Determination of the biaxial strain in the (001) plane that sets the density of ScTaPb2O6 (Pmm2)

For ScTaPb2O6 (Pmm2), the biaxial strain in the (001) plane is varied until the density equals 9.06 g/cm³ within 0.01 g/cm³. Each run uses PBEsol in VASP. For this search, runs are limited to -1, -0.5, 0, +0.5 and +1 %.

Run 1 is made at 0 %. Result: 9.01 g/cm³. With the result too low, the search turns to the side indicated by physics: stretching a crystal usually lowers its density. Accordingly, -0.5 % is run next and returns 9.04 g/cm³. The last two runs define a straight line that meets the target at about -0.83 %. At -1 %, the nearest setting available, the result is 9.06 g/cm³. The result matches 9.06 g/cm³ within the tolerance. The search ends here.